The task is to locate the share of Y replaced by Sc for which the bulk modulus of YAg (CsCl type) equals 86 GPa, with a tolerance of 1 GPa. All runs use PET-OMAD-S in UPET. Because the runs were restricted to 0, 25, 75 and 100 %, intermediate settings are not considered here.

Starting at 75 %, the calculation returns 80 GPa.
Too low a value after one run leaves the direction open, so 25 % is tried next and gives 71 GPa.
Because the last change led away from the target, the next setting, 100 %, lies on the other side. It gives 86 GPa.
That value is acceptable, and the search is complete.